## Finding a crystal with a given band gap among crystals with the zinc-blende structure

Target band gap 3.9 eV, tolerance 0.1 eV, among 9 crystals with the zinc-blende structure. Calculations one candidate at a time, r2SCAN+rVV10 in VASP.

Volume per atom of each candidate, from earlier calculations:

| candidate | volume per atom (Å³) |
|---|---|
| CdTe | 34.78 |
| ZnS | 19.36 |
| GaP | 20.09 |
| HgTe | 36.06 |
| ZnSe | 22.51 |
| NaI | 43.30 |
| InP | 25.48 |
| BN | 5.88 |
| AlN | 10.38 |

Among crystals with the zinc-blende structure, those with a larger volume per atom have mostly had a smaller band gap in earlier results. The choice follows this trend. Run 1: GaP. Result 1.8 eV. Since the value is below the target, BN follows, with its smaller volume per atom of 5.88 Å³. It gives 5.0 eV. Linear estimate from the last two results: volume per atom about 10.76 Å³. Closest remaining candidate AlN (10.38 Å³) gives 3.9 eV. This crystal meets the target within tolerance, found after three runs. End of search.